The aim here is to find the pressure at which the band gap of KHf2InO6 (P4/mmm) reaches 0.59 eV, within 0.01 eV. This is done with calculations using r2SCAN in GPAW. It should be kept in mind that runs are possible only at 0, 2.5, 5 and 7.5 GPa.

A first run is made at 0 GPa, and it gives 0.45 eV. Since the first result was too low and it came from the setting at the very end of the range, the search had to move in the only direction left. This led to 2.5 GPa, which gave 0.50 eV. A linear estimate from the last two runs gives about 7.0 GPa. The next run is therefore made at 7.5 GPa, the nearest available setting, and gives 0.59 eV. This meets the target of 0.59 eV within the tolerance, and the search ends.